Search over biaxial strain in the (001) plane for a chosen volume per atom of NaMgAs (P4/nmm)

Which biaxial strain in the (001) plane gives NaMgAs (P4/nmm) a volume per atom of 22.25 Å³, within 0.04 Å³? Each run is a PBEsol calculation in VASP. Runs are limited to -2.25, -1.5, -0.75 and 0 %.

First run at 0 %: 22.72 Å³. Current value: too high. It is known that stretching a crystal usually gives it more volume. This points to −1.5 % as the next setting, and it gives 22.24 Å³. This is within the tolerance, so the search ends. An interpolation between runs gives about −1.469 % for exactly 22.25 Å³.